This section records a search for the biaxial strain in the (0001) plane that brings the mean nearest-neighbour distance of Li2TaNbO6 (R3) to 1.9588 Å, with a tolerance of 0.0010 Å. All runs use PET-OMat-S in UPET 0.3.1. Calculations are available only at the following settings: 0, +0.75, +1.5 and +2.25 %.

The first run, at 0 %, gives 1.9456 Å.

As the result to date is too low, and because stretching a crystal usually moves its atoms apart, the search moves to +1.5 %. This gives 1.9586 Å.

This value is acceptable, being within the tolerance, and the search concludes with two runs in all.